## Finding the biaxial strain in the (0001) plane that gives CaZnCdS3 (P3m1) its wanted strain normal to the plane

For CaZnCdS3 (P3m1), we search for the biaxial strain in the (0001) plane that yields a strain normal to the plane of -1.35 % within 0.20 %, running vdW-DF-C09 calculations in SIESTA. We restrict the runs to -2, -1, +1 and +2 %, and no intermediate settings are computed.

A first run at +2 % returns -1.73 %. The current result is too low, and a crystal that is stretched in a plane usually gets thinner across it. The next run therefore uses +1 % and yields -0.86 %. Between the adjacent settings +1 % and +2 %, the result passes through -1.35 %, but neither setting comes within the tolerance. Of the two, +2 % lies closer, giving -1.73 %. Interpolating linearly, the target corresponds to roughly +1.6 %.